### Matching a target band gap among crystals of four elements

This brief searches 14 crystals of four elements for one whose band gap is 2.50 eV, to within 0.10 eV. Each candidate is calculated in turn with HSE03, using VASP 6.6.1. Before these calculations, all structures were relaxed with PBE.

Each candidate is listed here with its mean atomic mass, which needs no new calculation.

```
candidate    structure  mean atomic mass (u)
SrMg2FeH8        P-3m1                    17
Al2CuAgS4          I-4                    44
Ba2ScTaO6       P4/mmm                    60
V4AgBiO12          P-1                    40
Sc2GeTe2Se2       Imm2                    82
Ga3SbAsP          Imm2                    73
ScGaInN3          P3m1                    45
Ti3Pt3SiGe2       C222                   100
Y2HfTiO7            Cm                    47
Zn2Cd4TeS5        P3m1                    72
CsPbBr2Cl       P4/mmm                   107
Mg3TeSeS          P3m1                    52
Al4SbAs2P         Pmm2                    51
Zn3Sn2PbP6       P-4m2                    69
```

The choice here is guided by earlier results for crystals of four elements: a higher mean atomic mass mostly comes with a smaller band gap.

For Sc2GeTe2Se2, the first candidate, the calculated band gap is 0.89 eV.

This is too low, so a crystal with a lower mean atomic mass is tried next: Mg3TeSeS, whose mean atomic mass is 52 u. It gives 2.06 eV.

Next comes V4AgBiO12, whose mean atomic mass of 40 u is closest to the linear estimate of 41 u. Its result is 2.49 eV.

This crystal meets the target within the tolerance, which ends the search after three runs.